### Finding the pressure that gives TaPtIrW (Pmm2) a target density

The question here is at which pressure the density of TaPtIrW (Pmm2) reaches 20.8 g/cm³, within 0.1 g/cm³, and we answer it with r2SCAN calculations in VASP. The settings open to us are 0, 4, 8 and 12 GPa, and no runs are possible in between.

A first run at 0 GPa comes out at 20.1 g/cm³. Our current value is too low. Physics points the way here: pressure raises the density. Following that, we moved to 4 GPa and obtained 20.3 g/cm³. A linear estimate based on the last two runs suggests about 14.0 GPa, so the next run is at 12 GPa, which comes out at 20.8 g/cm³. That is close enough to the target of 20.8 g/cm³, and no further runs are needed.